## A crystal with a set effective hole mass, sought among crystals of space group P3m1

Which of 8 crystals of space group P3m1 has an effective hole mass of 0.548 mₑ, to within 0.010 mₑ? To answer this, the effective hole mass is calculated for one candidate at a time, with TASK in GPAW. The crystal structures had been relaxed beforehand with another method, PBEsol. For each candidate, the minimum direct gap is already known from previous calculations. These values are collected below.

| candidate | minimum direct gap (eV) |
|---|---|
| Pb2SeS | 2.184 |
| MgCdSeS | 3.349 |
| Zn2TeSe | 1.878 |
| AlInP2 | 2.718 |
| Zn2Cd2TeSe3 | 1.924 |
| Mg2Cd2TeSe3 | 2.527 |
| AlGaInP3 | 2.183 |
| ZnBeCdTe3 | 2.489 |

Within crystals of space group P3m1, earlier calculations suggest that a larger minimum direct gap usually comes with a larger effective hole mass. That tendency guides which candidate is tried next.

We start with Pb2SeS. Its effective hole mass is 0.305 mₑ. The result is below the target. We therefore move to a larger minimum direct gap and take MgCdSeS (3.349 eV), which gives 0.626 mₑ. Since the value exceeds the target, the next candidate should have a smaller minimum direct gap. This is AlInP2, at 2.718 eV, which yields 0.383 mₑ. At this point the search stops. To fit, a crystal would need a minimum direct gap somewhere between 2.718 eV and 3.349 eV, as the rule behind the search and the values obtained so far suggest. None of the untried candidates has a minimum direct gap in that interval. The nearest value was 0.626 mₑ, for MgCdSeS.